Calculations with WC in FLEUR, done for one candidate at a time, are used to find which of 11 crystals that contain hydrogen has a minimum direct gap of 3.37 eV, within 0.10 eV. Geometries come from an earlier relaxation with PBEsol. Known values of mean atomic mass for all candidates:

| candidate | structure | mean atomic mass (u) |
|---|---|---|
| BaLiH3 | cubic perovskite | 29 |
| CaGaGeH | P3m1 | 46 |
| NaH | rock salt | 12 |
| LaH2F | P6/mmm | 40 |
| LiH | rock salt | 4 |
| MgH2 | Pa-3 | 9 |
| MgH2 | Imma | 9 |
| Na4H3F | P4/mmm | 14 |
| CaGaSnH | P3m1 | 57 |
| KH | rock salt | 20 |
| LiAlH4 | P-43m | 6 |

Among crystals that contain hydrogen, a higher mean atomic mass has mostly gone with a smaller minimum direct gap in earlier results, and the search uses this as a guide.

The search begins with CaGaGeH, which gives 0.82 eV.

The next candidate, Na4H3F, has a lower mean atomic mass (14 u), as the last result was too low. It gives 4.59 eV.

According to a straight line through the last two results, the target corresponds to a mean atomic mass near 24 u. KH, whose mean atomic mass of 20 u is closest among those left, yields 3.30 eV.

That is close enough to 3.37 eV, so the search stops after three runs.